Using PBEsol in VASP, I calculate the formation energy of one candidate at a time until one of 12 crystals of space group R3 reaches -0.52 eV/atom, within 0.08 eV/atom. I start from the volume per atom of each candidate, known from earlier calculations:

<table>
<tr><th>candidate</th><th>volume per atom (Å³)</th></tr>
<tr><td>Ti2Al9NiPt3</td><td>16.342</td></tr>
<tr><td>Ta3MoS6</td><td>17.151</td></tr>
<tr><td>Fe3SO6</td><td>11.685</td></tr>
<tr><td>NiRu3Si4</td><td>12.458</td></tr>
<tr><td>RhIr3Sb4Se4</td><td>19.679</td></tr>
<tr><td>Mg5CdO6</td><td>12.520</td></tr>
<tr><td>MgZn3Si2Sn2O12</td><td>10.180</td></tr>
<tr><td>Ga3In3WO12</td><td>11.351</td></tr>
<tr><td>TiNi2SnO6</td><td>10.418</td></tr>
<tr><td>ScAlGa2O6</td><td>9.851</td></tr>
<tr><td>Ti2MnCuO6</td><td>10.064</td></tr>
<tr><td>YSc2AlO6</td><td>11.414</td></tr>
</table>

I choose the next candidate using a trend from earlier results: in crystals of space group R3, a larger volume per atom mostly comes with a higher formation energy.

I begin the search with Ti2MnCuO6 and obtain a formation energy of -2.31 eV/atom. That is too low, so I turn to a crystal with a larger volume per atom: Ti2Al9NiPt3, whose volume per atom is 16.342 Å³. It gives -0.54 eV/atom. This crystal meets the requirement, so no further candidates need to be checked.